This workflow looks for the share of Ga replaced by B that brings the band gap of GaN (zinc blende) to 2.9 eV, with a tolerance of 0.1 eV. The calculations use PBEsol+D3 in GPAW. No run can be made at settings other than 0, 25, 50, 75 and 100 %.

The search starts at 75 %, where the result is 3.6 eV. That is higher than needed. To find out which way to go, a second run is made at 50 %, with the result 2.9 eV. With this result inside the tolerance, the workflow stops, having used two runs in total.